Density of states near the Fermi level among crystals of space group Immm

Goal: among 15 crystals of space group Immm, find one with a density of states near the Fermi level of 0.83 states/eV per atom, within 0.03 states/eV per atom. Density of states near the Fermi level is calculated one candidate at a time with r2SCAN in the unnamed plane-wave code. For each candidate, mean nearest-neighbour distance is already known from earlier calculations:

```
candidate  mean nearest-neighbour distance (Å)
WB4                                       1.87
Ba3LaPb2                                  3.54
Zr2AlSi2                                  2.58
WMo3                                      2.73
LaCr2B6                                   1.99
Ta2NbC3                                   2.23
ZrTi2C3                                   2.19
PtRu2                                     2.64
NbMo3                                     2.74
AlMo3                                     2.65
ZrNbSi2                                   2.65
CoW2B2                                    2.10
Cu2Ru                                     2.48
MoB4                                      1.86
Y2TaAs3O                                  2.47
```

Among crystals of space group Immm, earlier results link a larger mean nearest-neighbour distance to a higher density of states near the Fermi level in most cases. The search uses this to pick the next candidate. Run 1, PtRu2: 0.78 states/eV per atom. This lies below the target. A crystal with a larger mean nearest-neighbour distance is tried next: WMo3, at 2.73 Å. The result is 0.51 states/eV per atom. WMo3 goes the wrong way. Mean nearest-neighbour distance alone does not decide the outcome. Result too low. Next candidate Ba3LaPb2, mean nearest-neighbour distance 3.54 Å, larger than before. Result 0.84 states/eV per atom. Target met. This crystal ends the search after three runs.